The aim of this series is to determine at which share of Cr replaced by W the density of Cr (bcc) reaches 18.7 g/cm³, within 0.6 g/cm³. Calculations with PET-OMat-S in UPET 0.3.1 are used to answer this. Calculations can be carried out only at the following settings: 0, 50, 75 and 100 %.

The initial run was made at 75 % and produced 16.6 g/cm³.
This value is too low, and a single run does not show in which direction to proceed. A second run was therefore made at 50 %, giving 14.1 g/cm³.
A linear estimate from the last two results places the target at about 96 %. The run was made at 100 %, the closest setting available, and yielded 18.9 g/cm³.
The result is within the tolerance, so no further runs are required.